The question here is at which pressure the lattice parameter a of SrZrO3 (P4mm) comes within 0.003 Å of 4.093 Å. I answered it with PET-OMat-S calculations in UPET 0.3.1. Calculations are possible at 0, 3, 6 and 9 GPa only, and at no other setting.

My first run was at 0 GPa, and the result is 4.158 Å. So far the value is too high. Since pressure usually shortens the lattice parameters, I moved to 3 GPa, which gives 4.135 Å.

Taking the last two runs and joining them by a straight line gives about 8.5 GPa for the target. Running 9 GPa, the closest available, gives 4.091 Å. The result meets the target of 4.093 Å within the tolerance, so the search ends after three runs.